## Setting the lattice thermal conductivity at 300 K of TiNiGe (half-Heusler) through the choice of pressure

Target: a lattice thermal conductivity at 300 K of 23.7 W/(m K) for TiNiGe (half-Heusler), give or take 0.4 W/(m K). The setting to find is the pressure. Calculations are done with PET-OMat-S in UPET. The available settings are 0, 3, 6 and 12 GPa. There are no runs at any other setting.

The first run is at 3 GPa and gives 21.4 W/(m K). Too low, and one run alone gives no direction. At 0 GPa the result is 19.4 W/(m K). A straight line through the last two runs reaches the target at about 6.5 GPa. The nearest available setting is 6 GPa, which gives 23.5 W/(m K). That is close enough to 23.7 W/(m K), within the tolerance, so the search ends after three runs.